We searched for the thickness of a film with (11-20) faces that brings the work function of HfNbCN (R3m) to 3.29 eV within 0.02 eV, using r2SCAN+rVV10 in VASP 6.6.1. Relaxation of the structures was done earlier with LDA. Runs are available only at 4.7, 6.3, 7.9 and 9.4 Å.

The first run, at 4.7 Å, gives 3.70 eV. With the first run at an extreme setting and its value too high, the search can only continue to one side. 6.3 Å gives 3.58 eV. Still short of the target after the last step, we go further to 7.9 Å, which yields 3.39 eV. Right direction, too short a step. Going on to 9.4 Å gives 3.30 eV. That matches 3.29 eV within tolerance, so the search stops here, after four runs.